The question here is which strain along [110] under uniaxial stress gives BaZr2PbO6 (P4/mmm) a uniaxial stress of 3.139 GPa, within 0.600 GPa. It is answered by a series of PET-OMat-S calculations in UPET 0.3.1. Calculations are available only at the settings -3, -1.5, +1.5 and +3 %.

Starting at −1.5 %, the calculation produces −3.139 GPa. At this stage the value was too low. It is known that more stretching needs more tensile stress. The search therefore turned to +3 %, and the result was 5.956 GPa. A linear estimate from the last two results places the target near +1.6 %. The closest setting that can be used is +1.5 %, and it yields 3.031 GPa. This meets the target of 3.139 GPa within the tolerance, and the search concludes after three runs.